### Target mean nearest-neighbour distance of GaSe (R3m) and the corresponding strain along [1-100] under uniaxial stress

A mean nearest-neighbour distance of 2.4406 Å, within 0.0007 Å, was sought for GaSe (R3m) by varying the strain along [1-100] under uniaxial stress. All runs were performed with HSE06+D3 in VASP 6.6.1. Runs are restricted to the settings -2, -1, 0, +1 and +2 %.

The first run, at +1 %, gave 2.4548 Å.

The result up to this point was too high. This, together with the fact that stretching a crystal usually moves its atoms apart, led to −1 % being calculated next, and 2.4482 Å was obtained.

The direction proved correct but the step too small, and a further run at −2 % gave 2.4407 Å.

This result is within the tolerance, so the search was concluded.